We want the biaxial strain in the (0001) plane that brings the mean nearest-neighbour distance of MoTeS (P-3m1) to 2.527 Å, allowing 0.001 Å either way. Calculations with SevenNet-l3i5+D3(BJ) in SevenNet settle this. Calculations are only available at the following settings: -0.8, 0, +0.8 and +1.6 %.

Our first run is at 0 % and gives 2.521 Å. With the value too low at this point, the physics helps: stretching a crystal usually moves its atoms apart. Following that, the next setting is +0.8 %, which gave 2.526 Å. That falls within the tolerance, which finishes the search after two runs.